### Finding a crystal with a set density among crystals of four elements

Runs with PET-MAD-S 1.6 in UPET 0.3.1 are used to find a crystal with a density of 5.006 g/cm³, within 0.400 g/cm³. There are 10 crystals of four elements to choose from, and they are calculated one at a time.

The table below lists the known mean atomic mass of each candidate.

```
candidate,structure,mean atomic mass (u)
In4AsPN2,P-42m,74.15
CuAg2AsSe4,Fmm2,83.76
NiPt2IrSi4,Pm,94.18
AuPt3Sn2Bi2,P3m1,179.70
Al2In3Sb4As,R3m,96.04
TaMoSiC,R3m,79.25
SrZrAl2O6,R32,32.88
InAu8Pd4Bi3,I4/mmm,171.45
RbK3ZnP2,R3m,47.16
LiAgGeS3,P2_1,47.27
```

Within crystals of four elements, the density is mostly higher where the mean atomic mass is higher. This rule from earlier results directs the search.

1. The first candidate is NiPt2IrSi4. Its density comes out as 11.064 g/cm³.
2. This result is too high. A crystal with a lower mean atomic mass is therefore next. This is SrZrAl2O6, with a mean atomic mass of 32.88 u. It gives 5.341 g/cm³.

The tolerance is met. The search ends after two runs.